Which of the crystals of space group Pmm2 has the wanted transverse speed of sound

This section searches 13 crystals of space group Pmm2 for a transverse speed of sound of 1.853 km/s, with a tolerance of 0.100 km/s. The calculations use PET-MAD-S 1.6 in UPET 0.3.1 and proceed candidate by candidate.

The following table gives the mean nearest-neighbour distance of the candidates. The values come from earlier calculations.

| candidate | mean nearest-neighbour distance (Å) |
|---|---|
| TiNbN2 | 2.181 |
| MgZnTeSe | 2.562 |
| AlGaPN | 2.066 |
| Ga4SbAsP2 | 2.428 |
| Mg3CdSeS3 | 2.482 |
| Al4SbAsP2 | 2.441 |
| Al2In2SbAs3 | 2.548 |
| Ag3Pd3Sn2 | 2.823 |
| AlInBiP | 2.553 |
| Ge7Pb | 2.503 |
| GaTlAsP | 2.478 |
| B4SbAsP2 | 2.032 |
| NaY2Zn8In | 2.692 |

Among crystals of space group Pmm2, a larger mean nearest-neighbour distance has in earlier results mostly gone together with a lower transverse speed of sound. The search draws on this tendency.

The search starts with GaTlAsP. The result is 2.224 km/s. The result exceeds the target. We therefore turn to AlInBiP, whose mean nearest-neighbour distance of 2.553 Å is larger. Its value is 2.129 km/s. The straight line through the previous two results points to a mean nearest-neighbour distance of about 2.771 Å. The nearest candidate left is Ag3Pd3Sn2, whose mean nearest-neighbour distance is 2.823 Å. The result is 1.599 km/s. By a linear estimate from the last two results, the target corresponds to a mean nearest-neighbour distance near 2.694 Å. The closest remaining candidate is NaY2Zn8In (2.692 Å), which yields 2.107 km/s. The rule that guided the search, together with the results obtained, points to a mean nearest-neighbour distance between 2.692 Å and 2.823 Å. No candidate that remains untried has a mean nearest-neighbour distance in this range. The search therefore ends here without a result. Of the crystals computed, Ag3Pd3Sn2 came closest, with 1.599 km/s.